### The maximum zone-centre phonon frequency without LO shift of crystals of space group P3m1 and a search for a target value

The task is to find which of 11 crystals of space group P3m1 comes to a maximum zone-centre phonon frequency without LO shift of 487 cm⁻¹, allowing 30 cm⁻¹. The candidates are calculated with r2SCAN in VASP, one at a time.

The table below lists the volume per atom of each candidate, taken from earlier calculations.

```
candidate  volume per atom (Å³)
In2SbAs                    31.8
Ga2SbP                     24.4
In3SbAsP                   29.7
CaGaSnH                    20.3
Cd2TeSe                    32.0
Ga2InSbP2                  24.8
Si5Pb                      22.9
Al2InSb3                   31.3
In6As5P                    28.0
In4SbAs2P                  29.4
CdSiSbN                    21.2
```

For crystals of space group P3m1, previous calculations suggest that a larger volume per atom usually goes together with a smaller value of the maximum zone-centre phonon frequency without LO shift. The search made use of this trend. The search starts with In2SbAs, which gives 204 cm⁻¹. This is too low, so the next candidate has a smaller volume per atom: In4SbAs2P, with 29.4 Å³. It gives 305 cm⁻¹. The last two results give a straight line. The target lies at a volume per atom of about 25.1 Å³. Of the candidates left, Ga2InSbP2 is closest (24.8 Å³). It gives 360 cm⁻¹. The value is too low. The next choice is therefore Si5Pb, which has a smaller volume per atom of 22.9 Å³, and its result is 485 cm⁻¹. The result is within the tolerance, which means this crystal is the answer, found after four runs.